Which of 8 films with (001) faces that contain chlorine has an ionisation energy of 5.458 eV, within 0.050 eV? The ionisation energy is calculated for one candidate at a time with PBE in Quantum ESPRESSO 7.5. Each candidate's mean nearest-neighbour distance is known from earlier calculations. The values are:

| candidate | crystal structure | film | mean nearest-neighbour distance (Å) |
|---|---|---|---|
| TlCl(001) | rock salt | 16.3 Å | 3.1420 |
| KSeClO3(001) | – | 7 Å, Se at the surface | 1.8220 |
| CsClO4(001) | F-43m | 4.0 Å | 1.7962 |
| CsAgCl2(001) | Cmcm | 8.7 Å | 2.8096 |
| KSClO3(001) | – | 7 Å, S at the surface | 1.7935 |
| KClO4(001) | – | 7 Å, O at the surface | 1.7024 |
| K3BrCl2(001) | Immm | 13.8 Å | 3.1568 |
| AgCl(001) | rock salt | 14.0 Å | 2.7808 |

The choice is guided by earlier results for films with (001) faces that contain chlorine. In these, the crystals with a larger mean nearest-neighbour distance mostly have a lower ionisation energy.

First, KSClO3(001) is calculated. The result is an ionisation energy of 6.051 eV. Too high. Following the rule of thumb, we pick AgCl(001), with a larger mean nearest-neighbour distance of 2.7808 Å. The result is 5.526 eV. Linear estimate: a mean nearest-neighbour distance of about 2.9087 Å. Nearest candidate left: CsAgCl2(001), with 2.8096 Å. Result: 5.465 eV. This crystal meets the target of 5.458 eV within the tolerance. The search ends here, after three runs.